The question is at which shear strain between [110] and [001] the maximum zone-centre phonon frequency without LO shift of BN (zinc blende) reaches 810.72 cm⁻¹, to within 1.00 cm⁻¹. We answer it by calculation with SevenNet-l3i5 in SevenNet 0.13.0. We should keep in mind that runs can only be made at the following settings: 0, +0.75, +1.5 and +2.25 %.

We begin at 0 % and obtain 800.87 cm⁻¹.

The first run used a setting at one end of the available range, and its value came out too low. Only settings on one side remain, so the next run uses +1.5 %. It gives 820.19 cm⁻¹.

If we draw a straight line through the last two points, it meets the target near +0.76 %. We take +0.75 %, the closest setting we have, and obtain 810.27 cm⁻¹.

This result is within the tolerance, so the search is finished.